Among 13 crystals with the Heusler structure, which reaches an elastic constant C44 of 61.6 GPa to within 2.0 GPa? Unnamed-code calculations with PBEsol, one candidate at a time, will tell. The candidates and their mean nearest-neighbour distances, as obtained in earlier calculations:

```
candidate  mean nearest-neighbour distance (Å)
LiAl2Rh                                 2.5897
TiAlNi2                                 2.5236
FeCo2Pb                                 2.6033
ZrAlCu2                                 2.6724
LiIn2Ge                                 3.0287
Ti2RuMo                                 2.6698
PtWGe2                                  2.6850
MnCo2Sb                                 2.5677
Ti2NbPt                                 2.7208
IrWGe2                                  2.6575
V2FeW                                   2.5506
LiIr2Si                                 2.4924
Ga2CoCu                                 2.5109
```

Earlier results for crystals with the Heusler structure show that those with a larger mean nearest-neighbour distance mostly have a lower elastic constant C44. This guides the choice of candidates.

The first candidate is LiIn2Ge, with an elastic constant C44 of 10.2 GPa.

Since that is too low, PtWGe2, with a smaller mean nearest-neighbour distance of 2.6850 Å, is next. Result: 60.5 GPa.

That is the crystal sought. Search complete after two runs.